**Matching a set defect formation energy across zinc vacancies**

The question is which of 11 zinc vacancies has a defect formation energy of 5.5 eV, within 0.2 eV. The defect formation energy is calculated for one candidate at a time with PBEsol in Quantum ESPRESSO 7.5. The table below lists one value per candidate. That value is the outward shift of the neighbours, taken from earlier calculations.

\begin{tabular}{lrrr}
\hline
candidate & crystal structure & defect & mean outward shift of neighbours (Å) \\
\hline
MgZn4CdO6 & P3m1 & Zn vacancy (site 3 of 4), cell of 35 atoms & 0.234 \\
MgZnO2 & P-4m2 & Zn vacancy, cell of 31 atoms & 0.238 \\
HfZn2 & cubic Laves & Zn vacancy, cell of 23 atoms & -0.074 \\
ZnHgSe2 & P3m1 & Zn vacancy (site 3 of 3), cell of 35 atoms & -0.055 \\
Zn3BeO4 & I-42m & Zn vacancy (site 1 of 2), cell of 31 atoms & 0.216 \\
Zn2Al3GaO8 & R-3m & Zn vacancy, cell of 27 atoms & 0.085 \\
Zn2CdHg3Te6 & P3m1 & Zn vacancy (site 2 of 2), cell of 35 atoms & -0.110 \\
Zn2SeS & P3m1 & Zn vacancy (site 1 of 6), cell of 35 atoms & -0.203 \\
MnZn & CsCl type & Zn vacancy, cell of 31 atoms & -0.093 \\
Zn11Co2 & I-43m & Zn vacancy (site 2 of 3), cell of 25 atoms & -0.088 \\
ZnS & R3m & Zn vacancy (site 5 of 5), cell of 39 atoms & -0.070 \\
\hline
\end{tabular}

This search draws on earlier results for zinc vacancies. In those, the defect formation energy was mostly higher when the outward shift of the neighbours was larger. The next candidate is chosen accordingly.

The search starts with the Zn vacancy in Zn2CdHg3Te6. The result is 2.0 eV. The value is too low. The search moves to a larger outward shift of the neighbours. For the Zn vacancy in MgZn4CdO6, with 0.234 Å, the result is 5.5 eV. The crystal matches the target within the tolerance. No further candidates are needed.